### On the biaxial strain in the (001) plane at which CuW (P4/mmm) attains a set Fermi velocity

For CuW (P4/mmm), the biaxial strain in the (001) plane is varied until the Fermi velocity equals 5.31 ×10⁵ m/s within 0.04 ×10⁵ m/s. All runs use PBE in Quantum ESPRESSO. Calculations are possible at -3, -2, -1 and 0 % and at no other setting.

The search begins at 0 %, which gives 4.76 ×10⁵ m/s.

The result from the first run, made at one end of the settings, is too low. The search is thus confined to one side, and −1 % follows. The value obtained is 5.05 ×10⁵ m/s.

The last two runs, joined by a straight line, point to about −1.9 %. At −2 %, the nearest available, 5.33 ×10⁵ m/s is obtained.

The target is reached within the tolerance, and the search is stopped.